Calculations with MS2 in GPAW 26.7.0 are used to find the shear strain between [1-100] and [0001] at which ZnS (wurtzite) attains a band gap of 2.367 eV, to within 0.006 eV. The geometries used here come from an earlier relaxation with HSE06. Runs can be carried out at 0, +2.25, +4.5 and +6.75 %, and at no other setting.

At 0 %, the initial run gives 2.492 eV. The value from the first run, made at the end of the available range, is too high. The search accordingly moves to the settings that remain on one side, beginning with +4.5 %, which gives 2.420 eV. A linear estimate from the last two results places the target near +7.8 %. The closest setting available, +6.75 %, yields 2.365 eV. This is within the tolerance, and the search ends after three runs.